**Search over biaxial strain in the (0001) plane for a wanted mean nearest-neighbour distance of Y2O3 (P-3m1)**

Runs with PBE in ABINIT were made to find the biaxial strain in the (0001) plane at which Y2O3 (P-3m1) had a mean nearest-neighbour distance of 2.272 Å, within 0.001 Å. The set of settings at which runs could be made was restricted to -0.5, 0, +0.5 and +1 %.

The first run, at 0 %, gave 2.279 Å. At this point the result was too high. It is known that stretching a crystal usually moves its atoms apart. The search therefore moved to -0.5 %, which gave 2.272 Å. With the result within the tolerance around the target of 2.272 Å, the search was complete after two runs.